## Choice of biaxial strain in its plane for a target mean nearest-neighbour distance in ZrSeS (single layer)

Problem: at which biaxial strain in its plane does the mean nearest-neighbour distance of ZrSeS (single layer) reach 2.596 Å, within 0.001 Å? Calculations with PBEsol in VASP 6.6.1 answer this. Runs can be carried out at -1.6, -0.8, 0, +0.8 and +1.6 % and at no other setting.

First run: 0 %, result 2.590 Å. With the value too low, the next setting is chosen on the side indicated by physics: stretching a crystal usually moves its atoms apart. This gives +0.8 %, with the result 2.596 Å. This meets the target 2.596 Å within the tolerance. The search ends, having taken two runs.